At which biaxial strain in the (001) plane does the volume per atom of TaNbAsP (Pmm2) reach 16.79 Å³, within 0.03 Å³? This is answered with PBE calculations in VASP. The accessible settings are limited to -1.5, -0.75, 0, +0.75 and +1.5 %, and no intermediate values can be run.

The search starts at +1.5 %, which gives 17.08 Å³. So far the result is too high, and stretching a crystal usually gives it more volume. This points to +0.75 % as the next setting, which yields 16.93 Å³. Next, a linear estimate through the last two runs gives about +0.05 %, so the run is made at 0 %, the nearest available. It gives 16.79 Å³. This is within the tolerance of the target, and the search ends.